# Search for a target effective hole mass among crystals that contain niobium

Using PW91 in VASP 6.6.1, I went through 8 crystals that contain niobium one at a time to find one with an effective hole mass of 1.57 mₑ, allowing 0.06 mₑ.

The table below lists the minimum direct gap of each candidate, taken from earlier calculations.

| candidate | structure | minimum direct gap (eV) |
|---|---|---|
| NbAlO4 | P2_1/c | 2.2 |
| Li2TaNbS6 | R3 | 1.0 |
| Li2TaNbSe6 | R3 | 0.5 |
| Nb2O5 | C2/m | 2.7 |
| LiTaNbHO6 | R3 | 3.2 |
| Li2TaNbO6 | R3 | 3.4 |
| Mg2ScNbO6 | P4/mmm | 1.6 |
| NaLiTaNbO6 | R3 | 3.2 |

For crystals that contain niobium, a larger minimum direct gap had mostly gone with a larger effective hole mass in earlier results. I chose candidates with that in mind.

The search began with LiTaNbHO6, for which I got 1.73 mₑ.

That was too high, so I took a crystal with a smaller minimum direct gap next: Nb2O5, with a minimum direct gap of 2.7 eV. It gave 2.10 mₑ.

The step to Nb2O5 led away from the target, against expectation, so the minimum direct gap did not tell the whole story. The search continued. Since the value was too high, I went for NbAlO4, with a smaller minimum direct gap of 2.2 eV. It came out at 1.58 mₑ.

That was within the tolerance of the target, so this crystal was the one I was looking for.